The question here is at which strain along [0001] under uniaxial stress the volume per atom of Bi2Te3 (R-3m) reaches 36.24 Å³, within 0.02 Å³. Calculations with rVV10 in the unnamed code are used to answer it. Only the settings 0, +0.8, +1.6 and +2.4 % can be used for the calculations.

We start at 0 %, which gives 36.13 Å³. So far the result is too low. It is known that stretching a crystal usually gives it more volume, and this points to +0.8 % as the next setting. That run gives 36.25 Å³. That result is close enough to 36.24 Å³, and the search stops. Interpolation between the runs puts the exact value of 36.24 Å³ at about +0.733 %.